# The strain along [110] under uniaxial stress at which SiCO4 (I4_1md) reaches a desired minimum direct gap

At which strain along [110] under uniaxial stress does the minimum direct gap of SiCO4 (I4_1md) reach 5.919 eV, within 0.008 eV? Calculations with r2SCAN in VASP answer this. Each candidate setting must come from this list: -2.4, -1.2, 0, +1.2 and +2.4 %.

We start at 0 % and obtain 5.864 eV. We are below the target but cannot yet tell which way to move, so the next run uses +1.2 % and returns 5.820 eV. Drawing a straight line through the two latest points puts the target near -1.5 %. At -1.2 %, the nearest setting we can use, the value is 5.898 eV. A straight line through the last two runs reaches the target at about -1.8 %. The nearest available setting is -2.4 %, and it gives 5.923 eV. This one is within the tolerance, and the search finishes.